Sought: a crystal among 10 crystals of space group P4/mmm that contain oxygen whose minimum direct gap is 0.509 eV, within 0.100 eV. The minimum direct gap is obtained with rev-vdW-DF2 in VASP, for one candidate at a time. All calculations were performed on structures previously relaxed with r2SCAN. Below, the mean atomic mass, already known for every candidate, is listed.

| candidate | mean atomic mass (u) |
|---|---|
| SrCaHf2O6 | 58.07 |
| YMg2TaO6 | 41.45 |
| BaHf2SnO6 | 70.90 |
| BaHf2PbO6 | 79.75 |
| Mg2ScTaO6 | 37.05 |
| Sr2NbAlO6 | 39.11 |
| BaCaHf2O6 | 63.04 |
| W2TeO9 | 53.27 |
| SrHf2PbO6 | 74.78 |
| SrHf2SnO6 | 65.93 |

Earlier results for crystals of space group P4/mmm that contain oxygen show that those with a higher mean atomic mass mostly have a larger minimum direct gap. This was used to guide the choice of candidates. The search begins with BaHf2PbO6, which gives 3.697 eV. The last value lies above the target. Moving to a lower mean atomic mass, YMg2TaO6 (41.45 u) is calculated, and 0.559 eV is obtained. The target of 0.509 eV is matched within the tolerance by this crystal, and the search was closed after two runs.